Target for this series: a minimum direct gap of 4.37 eV for AlN (wurtzite), within 0.02 eV, by adjusting the pressure. Calculations are done with PBEsol in GPAW 26.7.0. No settings other than 0, 2, 4 and 8 GPa could be computed in this series.

Starting at 4 GPa, the calculation yielded 4.22 eV. The value falls short of the target, and one run alone does not indicate the direction. A second run at 0 GPa gave 4.06 eV. A straight line through the last two runs reaches the target at about 7.8 GPa. The nearest available setting, 8 GPa, gave 4.37 eV. The result agrees with the target of 4.37 eV within the tolerance, so no further runs are needed. The search took three runs.